Calculations with PET-MAD-S 1.6 in UPET 0.3.1, made one candidate at a time, are used to find which of 8 crystals that contain gold reaches a longitudinal speed of sound of 2.76 km/s, within 0.06 km/s.

Each candidate comes with a known mean atomic mass, listed here:

| candidate | structure | mean atomic mass (u) |
|---|---|---|
| In5AuS8 | F-43m | 73.40 |
| MgAu | CsCl type | 110.64 |
| InAuPd2 | P-3m1 | 131.16 |
| Al2GaAuSb4 | Cm | 100.96 |
| InAu5 | R32 | 183.28 |
| Au2Pb | cubic Laves | 200.38 |
| Ag3Au | P4/mmm | 130.15 |
| SrLaAuSi3 | Amm2 | 84.63 |

Among crystals that contain gold, a higher mean atomic mass has usually gone together with a lower longitudinal speed of sound. That pattern steers the search.

1. Beginning with In5AuS8, we obtain a longitudinal speed of sound of 4.37 km/s.
2. Too high, so we turn to a higher mean atomic mass, choosing InAu5 (183.28 u), which gives 2.80 km/s.

With that result, the search has found its crystal, after two runs.